### How the biaxial strain in the (001) plane controls the maximum zone-centre phonon frequency without LO shift of ZrN (rock salt)

For ZrN (rock salt), where does the maximum zone-centre phonon frequency without LO shift hit 567.6 cm⁻¹, to within 3.0 cm⁻¹, as we vary the biaxial strain in the (001) plane? We find out with PBEsol in the unnamed plane-wave code. Now, runs can be done at -2.25, -1.5, -0.75 and 0 %, but not at any other setting.

We start at −1.5 %, which gives 544.0 cm⁻¹. That is too low, and from a single run we can't tell which way to move, so the second run goes at −0.75 %. It gives 522.6 cm⁻¹.

A straight line through the last two runs reaches the target at about −2.33 %. The nearest setting we can use is −2.25 %, and it gives 565.7 cm⁻¹. That is within the tolerance of the target, so the search stops here.